To find the pressure that gives InB5N6 (P-62m) a minimum direct gap of 3.38 eV within 0.03 eV, I ran a series of HSE06@PBE calculations with GPAW. The geometry of each crystal comes from a prior relaxation with r2SCAN+D3(BJ). I could run the calculations only at the following settings: 0, 2, 4 and 6 GPa.

A first run at 0 GPa resulted in 3.62 eV.

Since the first result, taken at the outermost setting, was too high, only one direction was left to explore. The next run used 2 GPa and returned 3.37 eV. Since this value lies within the tolerance, no further runs were needed, and the search took two runs in total.